Task: find the strain along [001] under uniaxial stress at which the density of PdPtSiGe (Pmc2_1) reaches 10.702 g/cm³, within 0.006 g/cm³. We answer this with r2SCAN calculations in VASP. The available settings are -0.8, 0, +0.8 and +1.6 %. No other values can be used.

We start at 0 %. The result is 10.691 g/cm³.

The current value is too low. Because stretching a crystal usually lowers its density, the next setting is -0.8 %. This run gives 10.720 g/cm³. The target 10.702 g/cm³ lies between the results for -0.8 % and 0 %. These two settings are neighbours. Neither result is within the tolerance. The closest is 0 %, with 10.691 g/cm³. A straight line between the two results reaches the target at about -0.30 %.